# Matching a required density within crystals that contain iron

Candidates are taken from 14 crystals that contain iron and calculated one by one with MACE 0.3.16 at the MACE-MPA-0 level, until one has a density within 0.3 g/cm³ of 12.3 g/cm³.

Each candidate is listed with its known mean atomic mass.

```json
[
  {"candidate": "Al2Fe", "structure": "P4/mmm", "mean atomic mass (u)": 37},
  {"candidate": "AlFe2Co3", "structure": "P-3m1", "mean atomic mass (u)": 53},
  {"candidate": "FePb2TeSe2", "structure": "P3m1", "mean atomic mass (u)": 126},
  {"candidate": "FeCoNiW", "structure": "Cmme", "mean atomic mass (u)": 89},
  {"candidate": "MnFeNi5Pd", "structure": "Amm2", "mean atomic mass (u)": 64},
  {"candidate": "La2AlFeO6", "structure": "R-3", "mean atomic mass (u)": 46},
  {"candidate": "FeCoIr6", "structure": "P4/mmm", "mean atomic mass (u)": 159},
  {"candidate": "MnFeAs2O6", "structure": "Cm", "mean atomic mass (u)": 36},
  {"candidate": "CrFeAs2", "structure": "Pmc2_1", "mean atomic mass (u)": 64},
  {"candidate": "FeNiP", "structure": "P-62m", "mean atomic mass (u)": 49},
  {"candidate": "Li3FeN2", "structure": "Ibam", "mean atomic mass (u)": 17},
  {"candidate": "GaFe4Os2Sn", "structure": "Amm2", "mean atomic mass (u)": 99},
  {"candidate": "FeGePb", "structure": "P4_2/mcm", "mean atomic mass (u)": 112},
  {"candidate": "MnFeNi3PdPt2", "structure": "Amm2", "mean atomic mass (u)": 98}
]
```

For crystals that contain iron, earlier results indicate that the density is mostly higher where the mean atomic mass is higher. Candidates are selected accordingly. For FeCoIr6, the first candidate, the calculation gives 19.0 g/cm³. Above target. A candidate with a lower mean atomic mass is taken: MnFeNi3PdPt2, mean atomic mass = 98 u, giving 12.2 g/cm³. With 12.2 g/cm³, MnFeNi3PdPt2 meets the target of 12.3 g/cm³ after two runs.